The aim is to find the biaxial strain in the (11-20) plane at which V5CN4 (R-3m) has a strain normal to the plane of 1.577 %, to within 0.200 %. The runs use PBEsol in the unnamed code. Only the settings -2, -1, +1 and +2 % are available, so the search is limited to these values.

We start at -1 % and get 0.741 %. Our value is too low, and a crystal that is stretched in a plane usually gets thinner across it. The search therefore moves to -2 %, where we get 1.665 %. That result is close enough to the target of 1.577 %, and we stop after two runs. If exactly 1.577 % were needed, interpolation between the runs points to about -1.90 %.